To find an elastic constant C13 of 36.3 GPa, within 2.0 GPa, among 14 crystals of space group I-42d, I ran PET-OMAD-S calculations in UPET 0.3.1 for one candidate after another.

The table below gives the mean nearest-neighbour distance of the candidates, taken from earlier calculations.

| candidate | mean nearest-neighbour distance (Å) |
|---|---|
| CuGeP2 | 2.258 |
| BeSnP2 | 2.260 |
| SiSe2 | 2.292 |
| CuSiP2 | 2.242 |
| InAgS2 | 2.487 |
| GaCuSe2 | 2.394 |
| BeSnSb2 | 2.532 |
| CuBTe2 | 2.349 |
| CdGeAs2 | 2.493 |
| CdSnSb2 | 2.804 |
| BeSnAs2 | 2.348 |
| ZnSiP2 | 2.278 |
| AlAgSe2 | 2.455 |
| CuAsN2 | 1.899 |

Among crystals of space group I-42d, a larger mean nearest-neighbour distance has generally gone together with a lower elastic constant C13 in earlier results. The selection here is guided accordingly.

For the first candidate, BeSnSb2, the elastic constant C13 comes out as 38.9 GPa. The value is too high. Moving to a larger mean nearest-neighbour distance, the next candidate was CdSnSb2, with 2.804 Å, and it gave 35.2 GPa. The result agrees with 36.3 GPa, which identifies this crystal as the one sought.